We want to know the biaxial strain in the (0001) plane at which In2SeS (P-6m2) has a volume per atom of 28.87 Å³, to within 0.06 Å³. The runs below were done with PBE+D3 in CP2K 2026.2. Results can be looked up for the settings -1.6, -0.8, 0, +0.8 and +1.6 %, but not for any intermediate setting.

The first run, at +1.6 %, gives 29.17 Å³.

At this point the result is too high. It is known that stretching a crystal usually gives it more volume. The search therefore continues with +0.8 %, and the value becomes 28.87 Å³.

That is close enough to the target of 28.87 Å³, and the search ends after two runs.